Which of 9 crystals that contain scandium comes to a density of states near the Fermi level of 0.8 states/eV per atom, give or take 0.1 states/eV per atom? To find out, optB88-vdW calculations in SIESTA are run for one candidate at a time. The geometries are taken from an earlier relaxation carried out with PBE. The following table lists the candidates with the mean atomic mass of each, taken as known.

| candidate | structure | mean atomic mass (u) |
|---|---|---|
| ScCd3 | P6_3/mmc | 95.5 |
| ScCrB4 | Pmmm | 23.4 |
| Y4MgScIr2 | R-3m | 101.2 |
| Y4MgScFe2 | R-3m | 67.1 |
| LiScCu2O4 | P4/mmm | 30.4 |
| Sc2CoMoO6 | C2/m | 34.1 |
| Sc2CoRuO6 | C2/m | 34.6 |
| ScNbB4 | Pmmm | 30.2 |
| ScTaB4 | Pmmm | 44.9 |

Among crystals that contain scandium, a higher mean atomic mass has generally gone together with a higher density of states near the Fermi level in earlier results, which helps to decide which candidate to try.

The first candidate is ScTaB4, with a calculated density of states near the Fermi level of 0.1 states/eV per atom. That is too low, so a crystal with a higher mean atomic mass is chosen next: ScCd3, whose mean atomic mass is 95.5 u. It gives 0.6 states/eV per atom. The value is too low, which points to a higher mean atomic mass. The next choice, Y4MgScIr2 at 101.2 u, yields 0.8 states/eV per atom. The value is close enough to the target of 0.8 states/eV per atom, so the search ends with this crystal.